The question here is which shear strain between [100] and [001] brings the mean nearest-neighbour distance of ZrGeSb (P4/nmm) to 2.8153 Å, with a tolerance of 0.0010 Å. The runs were done with PBEsol in VASP. Only the settings 0, +1.5, +3 and +4.5 % are available for runs.

We start at 0 % and obtain 2.8258 Å. Starting from an extreme setting gave a value that is too high. That leaves settings on one side only, and the next run, with +1.5 %, gives 2.8157 Å. That is close enough to the target of 2.8153 Å, and the search stops.